## Using biaxial strain in the (0001) plane to adjust the volume per atom of WMoN2 (P-6m2)

Our task is to find the biaxial strain in the (0001) plane that brings the volume per atom of WMoN2 (P-6m2) to 9.99 Å³, within 0.03 Å³. Each trial is a calculation with PET-MAD-S 1.6, run in UPET. The choice is restricted. Runs are possible at -2, -1, 0, +1 and +2 %, and not at values in between.

At -2 %, the starting point, the value comes out as 9.85 Å³.

Here the result is too low. Since stretching a crystal usually gives it more volume, we can tell where to look rather than guess. The next run uses -1 %, and it yields 9.98 Å³.

The result lies within the tolerance, so no further runs are needed.